Goal: a maximum gap near the Fermi level of 0.26 eV ± 0.04 eV among 11 aluminium-doped crystals. Candidates are calculated one by one (rev-vdW-DF2, VASP).

From earlier calculations, the candidates have the following changes in volume per atom.

```
candidate,crystal structure,defect,change in volume (%)
MgSnO3,R3m,"Al-doped, +2% biaxial strain in the (0001) plane, cell of 35 atoms",-2.2
WMoS4,P-6m2,"Al-doped, +1.6% biaxial strain in the (0001) plane, cell of 24 atoms",-0.8
CdH2O2,P-3m1,"Al-doped, +1% biaxial strain in the (0001) plane, cell of 30 atoms",0.4
ZrSnSe3S,P3m1,"Al-doped, cell of 24 atoms",-2.1
Ga3InSe3S,P3m1,"Al-doped, cell of 32 atoms",0.0
Ge2SeS,Pmn2_1,"Al-doped, cell of 32 atoms",-0.3
BN,P-6m2,"Al-doped, cell of 36 atoms",0.6
SiC,P-6m2,"Al-doped, cell of 36 atoms",-0.9
GeBi2Te4,R-3m,"Al-doped, cell of 28 atoms",-0.6
GeSb2S4,R3m,"Al-doped, cell of 28 atoms",1.5
SnSeS,P3m1,"Al-doped, cell of 24 atoms",-4.3
```

The choice is guided by earlier results for aluminium-doped crystals: a larger change in volume per atom mostly means a larger maximum gap near the Fermi level.

The first candidate is Al-doped SiC, with a maximum gap near the Fermi level of 1.31 eV. To come down, the search turns to a smaller change in volume per atom: Al-doped MgSnO3 (change in volume per atom -2.2 %) yields 0.44 eV. Too high. Next is Al-doped SnSeS, whose change in volume per atom is smaller (-4.3 %). Result: 0.23 eV. The result meets 0.26 eV within the tolerance, and this crystal is the one looked for.